The question is at which strain along [111] under uniaxial stress the volume per atom of Mo (bcc) reaches 15.91 Å³, within 0.01 Å³. Calculations with revPBE in VASP 6.6.1 answer it. Runs can be carried out at 0, +1, +2 and +3 % and at no other settings.

A first calculation at +2 % yields 16.02 Å³. The last value was too high. It is known that stretching a crystal usually gives it more volume. We therefore try +1 %. With this setting the result is 15.97 Å³.

A linear estimate from the last two runs puts the target near -0.2 %. The closest setting that can be used is 0 %. The run there gives 15.91 Å³. This is within the tolerance of the target. The search stops here.